We searched 15 crystals that contain bismuth for one with a density of 6.19 g/cm³, within 0.10 g/cm³. Each candidate was calculated in turn with RPBE in SIESTA 5.4.2. For each candidate, the table gives the known mean atomic mass.

\begin{tabular}{lr}
\hline
candidate & mean atomic mass (u) \\
\hline
Ba2AgAuBi2 (P-3m1) & 166.2 \\
InBiF4 (Cmmm) & 66.6 \\
AlInBi2 (R3m) & 139.9 \\
LaTi2BiO6 (R32) & 54.0 \\
Mn2BiBr (P-6m2) & 99.7 \\
CuAg2Bi (P3m1) & 122.1 \\
La2InBiO6 (P-6m2) & 69.8 \\
KHf2BiO6 (Amm2) & 70.1 \\
GaBi (zinc blende) & 139.4 \\
KBiF4 (Cmmm) & 54.0 \\
BaBiO3 (cubic perovskite) & 78.9 \\
La2AlBiO6 (P-6m2) & 61.0 \\
SnBi (Cmce) & 163.8 \\
Pb2BiAsS6 (C2/m) & 89.1 \\
KBiO2 (R-3m) & 70.0 \\
\hline
\end{tabular}

For crystals that contain bismuth, earlier results show that the density is mostly higher where the mean atomic mass is higher. The search made use of this.

1. Pb2BiAsS6 was calculated first. It gives 5.62 g/cm³.
2. To raise the result, we chose Mn2BiBr, whose mean atomic mass is higher (99.7 u). This gives 6.25 g/cm³.

This crystal meets the target of 6.19 g/cm³, and the search ends.